Matching a wanted ionisation energy within a set of films that contain sodium

We look for an ionisation energy of 4.6 eV, within 0.1 eV, among 10 films that contain sodium. Each candidate is calculated separately. The method is LDA, the program SIESTA 5.4.2. The crystal structures were relaxed beforehand with PBEsol.

We already have the band gap for all candidates from earlier calculations. They are listed below.

```
candidate        crystal structure    film  band gap (eV)
Na2SO4(010)                   Fddd   4.9 Å            4.6
Na2PS3(110)                   C2/m  11.1 Å            2.7
NaBH4(001)                P4_2/nmc  11.6 Å            5.9
Na2CdSnTe4(100)              I-42m   8.2 Å            1.0
K4NaCl5(010)                  Immm   9.2 Å            5.0
NaLi2H3(10-10)               P-3m1   5.3 Å            2.5
NaNbO3(11-20)                  R3c   5.5 Å            3.2
NaSi2N3(110)                Cmc2_1   9.5 Å            3.3
NaLi5P2(11-20)                P3m1   4.3 Å            0.8
Na3LiS4(11-20)               P-6m2   6.5 Å            1.1
```

For films that contain sodium, earlier results link band gap and ionisation energy. Where the band gap is larger, the ionisation energy is mostly higher too. This helps us pick candidates.

First we calculate Na2SO4(010). Its ionisation energy is 6.5 eV. Too high. We need a smaller band gap, so we take NaLi2H3(10-10) (2.5 eV). It gives 4.6 eV. This is the crystal we want. It took two runs to find it.